**A crystal among gallium-doped crystals that contain aluminium with the target change in volume per atom**

Here is how I searched 14 gallium-doped crystals that contain aluminium for a change in volume per atom of -0.391 %, to within 0.050 %. Each candidate was calculated separately with PBEsol in VASP.

From earlier calculations, the distance to the site's neighbours of each candidate is already known:

| candidate | crystal structure | defect | mean distance to neighbours (Å) |
|---|---|---|---|
| Al2Fe3Si3 | P-1 | Ga-doped, cell of 32 atoms | 2.560 |
| TiAl | P4/mmm | Ga-doped, cell of 32 atoms | 2.806 |
| TiTaAl2 | P4/mmm | Ga-doped, cell of 32 atoms | 2.823 |
| Al2CoNi3 | P4mm | Ga-doped, cell of 24 atoms | 2.432 |
| Nb3Al5 | Pmmm | Ga-doped, cell of 32 atoms | 2.859 |
| Li9Al4 | C2/m | Ga-doped, cell of 26 atoms | 2.904 |
| ScAlO3 | R32 | Ga-doped, cell of 40 atoms | 2.021 |
| Al2In3As4P | R3m | Ga-doped, cell of 30 atoms | 2.498 |
| Ba5Al5Pb | P-6m2 | Ga-doped, cell of 33 atoms | 2.682 |
| Al4Ag3 | R3m | Ga-doped, cell of 28 atoms | 2.851 |
| AlIn3N4 | Pm | Ga-doped, cell of 32 atoms | 1.996 |
| TaAl5CuMo | P4/mmm | Ga-doped, cell of 32 atoms | 2.775 |
| NbAl12 | Im-3 | Ga-doped, cell of 26 atoms | 2.849 |
| Sc2Al | P6_3/mmc | Ga-doped, cell of 36 atoms | 3.051 |

For gallium-doped crystals that contain aluminium, previous results suggest that a larger distance to the site's neighbours tends to mean a smaller change in volume per atom, and I picked candidates accordingly.

1. For Ga-doped NbAl12, my first calculation, I got -0.137 %.
2. The result exceeded the target, and a candidate with a larger distance to the site's neighbours was chosen, Ga-doped Sc2Al at 3.051 Å. This gave -0.364 %.

That makes this the crystal I was after, matching -0.391 % closely enough.